### Selecting among films that contain oxygen by ionisation energy

Using HISS+SOC in the unnamed plane-wave code, we calculate the ionisation energy of 10 films that contain oxygen one by one until a value of 2.7 eV, within 0.2 eV, is found. Prior to these calculations, the structures were relaxed with HSE06.

The band gap of each candidate is known from earlier calculations and is listed below.

| candidate | crystal structure | film | band gap (eV) |
|---|---|---|---|
| NbGaO4(010) | P2/c | 11.1 Å | 5.2 |
| ScZrTaO6(100) | P4_2nm | 9.6 Å | 6.0 |
| Ba4P2O(110) | Cmce | 13.0 Å | 1.5 |
| HfO2(101) | P4_2/nmc | 8.8 Å | 6.8 |
| CdSnO3(11-20) | R3c | 11.1 Å | 3.1 |
| TaGaO4(010) | P2/c | 16.7 Å | 5.8 |
| Bi2SeO6(110) | Ccce | 5.3 Å | 4.6 |
| Ba3Lu2O6(101) | I4/mmm | 8.4 Å | 4.4 |
| BiVO4(100) | I4_1/amd | 3.7 Å | 4.8 |
| CaSnO3(10-11) | R-3 | 4.5 Å | 4.7 |

Among films that contain oxygen, a larger band gap mostly goes with a higher ionisation energy, according to earlier results. The search uses this trend. NbGaO4(010) is calculated first and gives an ionisation energy of 9.2 eV. The value is too high. We therefore turn to Ba4P2O(110), whose band gap is smaller at 1.5 eV, and obtain 2.7 eV. The search is thus complete after two runs, with this crystal as the result.